At which biaxial strain in the plane normal to [001] does the band gap of BN (wurtzite) reach 4.84 eV, within 0.02 eV? To answer this, we ran PBEsol calculations in the unnamed code. We only have calculations at -3, -2.4, -1.8, -1.2, -0.6 and 0 %, so those are the settings to choose from.

At -2.4 %, the first result is 4.69 eV.

This is too low. A single run can't tell us which way to move, so the next run is at -3 %, giving 4.61 eV.

The last two points, joined by a straight line, hit the target at about -1.28 %. At -1.2 %, the nearest setting on offer, the result is 4.84 eV.

That counts as a match for the target, and the search ends here after three runs.